**Searching crystals of four elements for a given band gap**

Search among 10 crystals of four elements for a band gap of 0.48 eV, within 0.09 eV. Each band gap is calculated separately, with LDA in CP2K. The geometries come from an earlier relaxation with PBEsol.

The mean atomic mass is known for all of them. It is listed below.

```
candidate	mean atomic mass (u)
Mg3Hg3Se4S2 (Cm)	88
Zn2GaNiSb2 (P-4m2)	84
NaSc2AgO4 (C2/m)	36
Al3GaAsP3 (R3m)	40
YScInN3 (I4mm)	48
CdHClO (P6_3mc)	41
La2TiNiO6 (P4/mmm)	48
YScIn2O6 (R3)	46
MnCdTeSe (Cm)	93
Al2In2BAs5 (R3m)	67
```

Earlier data on crystals of four elements help here. Those with a higher mean atomic mass tend to have a smaller band gap. So the mean atomic mass points to the next candidate.

1. The search begins with Mg3Hg3Se4S2, whose band gap is 0.26 eV.
2. The value falls short. The choice moves to a lower mean atomic mass: Zn2GaNiSb2, at 84 u. It gives 0.00 eV.
3. With Zn2GaNiSb2 the result got worse, not better. So the mean atomic mass is not the whole story. The search continues. Since the result is too low, the next candidate has a lower mean atomic mass. This is Al2In2BAs5, with 67 u. Its result: 0.00 eV.
4. Too low. Next comes a crystal with a lower mean atomic mass, YScInN3 (48 u). Result: 0.51 eV.

This is the crystal that was sought.